I search for the pressure at which the mean nearest-neighbour distance of CaF2 (fluorite) comes to 2.2787 Å, accepting a deviation of 0.0050 Å. Each run is an LDA calculation in SIESTA. I can only carry out calculations at 0, 5, 10 and 20 GPa and at no other setting.

My first calculation is at 0 GPa, and the result is 2.3112 Å. The result is too high. I know that pressure usually brings the atoms closer together, so the next setting is 5 GPa. It gives 2.2770 Å.

The result lies within the tolerance, and I end the search. Interpolation between the runs places exactly 2.2787 Å near 4.75 GPa.